Using r2SCAN in VASP 6.6.1, we calculated the phonon-limited hole mobility at 300 K for one candidate at a time in order to find which of 14 crystals that contain aluminium reaches 495.15 cm²/(V s) within 20.00 cm²/(V s). For the mobility, the bands were fitted to HSE06 in VASP, and the electron–phonon couplings come from a GGA in Quantum ESPRESSO.

For reference, the previously calculated effective hole mass of each candidate is given in the table.

| candidate | structure | hole mass (mₑ) |
|---|---|---|
| Al2GaSbAs2 | I-4m2 | 0.20 |
| Al2GaP3 | I-4m2 | 0.32 |
| Sc2AlInN4 | P3m1 | 0.63 |
| GaAl3N4 | P-43m | 0.64 |
| AlGa2P3 | P3m1 | 0.28 |
| AlGa2AsP2 | I-4m2 | 0.25 |
| Al2BAsP2 | I-4m2 | 0.30 |
| ScAlN2 | C2/m | 0.43 |
| Al3AsP2 | I-4m2 | 0.33 |
| InAlN2 | Pmc2_1 | 0.59 |
| Al2BAsP2 | P3m1 | 0.32 |
| AlAgTe2 | P-4m2 | 0.29 |
| LiHfAlPd | F-43m | 0.60 |
| LiAlC | half-Heusler | 0.43 |

The selection relied on a trend seen in earlier results for crystals that contain aluminium, in which a larger effective hole mass usually accompanies a lower phonon-limited hole mobility at 300 K. The search started with Al2GaSbAs2, yielding 568.01 cm²/(V s). Since the value was too high, AlGa2P3 was calculated next, its effective hole mass of 0.28 mₑ being larger. The result was 184.06 cm²/(V s). Fitting a straight line to the last two results suggests an effective hole mass of roughly 0.22 mₑ. AlGa2AsP2, at 0.25 mₑ, is the closest of the candidates left and gave 294.57 cm²/(V s). The search was therefore concluded without a match. The results, taken together with the guiding rule, place the effective hole mass of the sought crystal between 0.20 mₑ and 0.25 mₑ, whereas no remaining candidate lies in that interval. Of the crystals examined, Al2GaSbAs2 came nearest, with 568.01 cm²/(V s).